### Search for a target electron affinity among films with (010) faces that contain oxygen

Which of 12 films with (010) faces that contain oxygen has an electron affinity of 2.734 eV, within 0.100 eV? Candidates are calculated one at a time with PBE in SIESTA 5.4.2. Structural relaxation had been carried out beforehand with PBEsol.

From earlier calculations, the band gap of each candidate is known. The values are given in the following table.

| candidate | crystal structure | film | band gap (eV) |
|---|---|---|---|
| Al2SiGeO7(010) | Cm | 11.8 Å | 2.8 |
| ZrGeO4(010) | Cmmm | 16.7 Å | 0.9 |
| TaNbO5(010) | P2_1/m | 9.6 Å | 2.0 |
| NbVO5(010) | Cm | 9.2 Å | 1.6 |
| HfGeO4(010) | P2_1/m | 3.9 Å | 4.7 |
| Ba2Bi2Se3O2(010) | C2/m | 8.3 Å | 1.5 |
| Zn3CdO4(010) | Cm | 5.0 Å | 1.5 |
| SiGeO4(010) | Cmmm | 12.3 Å | 2.3 |
| GeSnO4(010) | P2_1/c | 7.4 Å | 1.0 |
| AlIn2Cu3O6(010) | C2/m | 14.2 Å | 0.4 |
| LaTaO4(010) | Cmc2_1 | 7.3 Å | 3.2 |
| BaSrZn2S2O2(010) | Amm2 | 3.9 Å | 3.2 |

For films with (010) faces that contain oxygen, earlier results indicate that the electron affinity is mostly smaller when the band gap is larger. This rule guided the next choice.

The first candidate is Al2SiGeO7(010), with an electron affinity of 4.191 eV. The result is too high, so a crystal with a larger band gap is chosen next: HfGeO4(010), with 4.7 eV. It gives 2.704 eV. The search ends here, as this crystal fits the target. In total, two runs were made.